The aim is to find the pressure that brings the lattice parameter a of InP (zinc blende) to 5.6923 Å within 0.0090 Å, using PBEsol calculations performed in Quantum ESPRESSO. The available runs are restricted to the settings 0, 2, 4 and 8 GPa.

The search starts at 0 GPa, where the result is 5.8735 Å. It is known that pressure usually shortens the lattice parameters. With the present value too high, the appropriate next setting is 4 GPa, and it gives 5.7714 Å. From the last two runs, a linear estimate puts the target at approximately 7.1 GPa. The next run is therefore at 8 GPa, the nearest setting available, and gives 5.6893 Å. With this result the target of 5.6923 Å is met within the tolerance, and the search ends.